Here I determine, with PET-OMat-S calculations in UPET, the biaxial strain in the (001) plane at which Li4NbO4 (I4/m) has a mean nearest-neighbour distance of 1.951 Å within 0.001 Å. The available settings are 0, +1, +2 and +3 %, and I have no runs between them.

I start at +3 %, which gives 1.975 Å. Because stretching a crystal usually moves its atoms apart and the current value is too high, the next setting to try is +2 %. It gives 1.965 Å. A straight line through the last two runs reaches the target at about +0.6 %. The nearest available setting is +1 %, which gives 1.957 Å. A linear estimate from the last two runs puts the target near +0.2 %, so I run at 0 %, the closest available setting. It gives 1.951 Å. With this, the search is done. The result is within the tolerance, and it took four runs.